## Point defects in crystals that contain arsenic: selection by change in volume per atom

Among 16 point defects in crystals that contain arsenic, we look for one with a change in volume per atom of 2.7 % ± 0.2 %. Candidates are calculated one by one with r2SCAN in VASP 6.6.1.

Known distances to the site's neighbours of the candidates, from earlier calculations:

```
candidate   crystal structure                      defect  mean distance to neighbours (Å)
Al6SbAs5                 P3m1  Ti-doped, cell of 48 atoms                           2.5214
Al4AsP3                    Pm                    12.5% Zn                           2.3889
K2Mg2SbAs                C2/c  Se-doped, cell of 24 atoms                           2.7723
Ga2SbAs                   R3m  Si-doped, cell of 32 atoms                           2.3923
Nb4As3P                    C2  Mo-doped, cell of 32 atoms                           2.5795
AlInAs2                 P-4m2  Sn-doped, cell of 32 atoms                           2.7068
AlIn3As4                P-43m  Ge-doped, cell of 32 atoms                           2.5656
NbSiAs                 P4/nmm  In-doped, cell of 24 atoms                           2.6716
Al3BAs2P2                P3m1  Pb-doped, cell of 32 atoms                           2.5930
In3AsP2                I4/mmm                    6.67% Pb                           2.8781
TaNb3As2P2               Pmm2                     12.5% S                           2.5575
Al4Ga2AsP5                 Cm  Sn-doped, cell of 36 atoms                           2.5403
AlGa3SbAs3                 Pm  Cd-doped, cell of 32 atoms                           2.6458
Al2Ga3As5                 R3m  Cd-doped, cell of 30 atoms                           2.5954
GaIn4As5                 Imm2                      20% Sn                           2.8421
Al2AsN                   P3m1   C-doped, cell of 36 atoms                           2.0238
```

Earlier results for point defects in crystals that contain arsenic show that those with a larger distance to the site's neighbours mostly have a larger change in volume per atom. This guides the choice. First candidate: C-doped Al2AsN, with -0.2 %. The value falls short of the target, so the choice moves to a larger distance to the site's neighbours. Al4AsP3 with 12.5% Zn (2.3889 Å) gives -0.3 %. Al4AsP3 with 12.5% Zn does not follow the guide, as its result moved away from the target. So more than distance to the site's neighbours matters, and the search continues. Since the value is too low, the next candidate has a larger distance to the site's neighbours: In-doped NbSiAs, with 2.6716 Å. Result: 2.6 %. That is the crystal we were looking for, found after three runs.